We want a crystal with a minimum direct gap of 1.57 eV, give or take 0.10 eV, from a set of 10 crystals that contain zinc. Each candidate gets its own r2SCAN calculation in GPAW. The geometries used here had been relaxed with PBEsol first. The mean atomic mass of each candidate is known in advance and listed here.

| candidate | structure | mean atomic mass (u) |
|---|---|---|
| ZnGa2O4 | spinel | 38.4 |
| MgZn3S4 | Pm-3m | 43.6 |
| ZnGa2S4 | I-4 | 47.6 |
| Mg2ZnO3 | P-3m1 | 27.0 |
| Zn3Te2S | I-4m2 | 80.6 |
| MgZn3O4 | P3m1 | 35.6 |
| MgZnSi2O6 | R3 | 24.2 |
| HfZn2SnO6 | P2_1/c | 52.4 |
| ZnS | zinc blende | 48.7 |
| Zn3BeS4 | P3m1 | 41.7 |

For crystals that contain zinc, the mean atomic mass and the minimum direct gap have mostly moved in opposite directions in earlier results. So we pick candidates with that in mind. The search opens with Mg2ZnO3, whose minimum direct gap is 3.97 eV. The last result sits above the target. Next comes HfZn2SnO6, with its higher mean atomic mass of 52.4 u, and it gives 3.19 eV. That is too high, so next is a crystal with a higher mean atomic mass. This is Zn3Te2S, at 80.6 u, and it gives 1.62 eV. That matches 1.57 eV within the tolerance, so this is our crystal.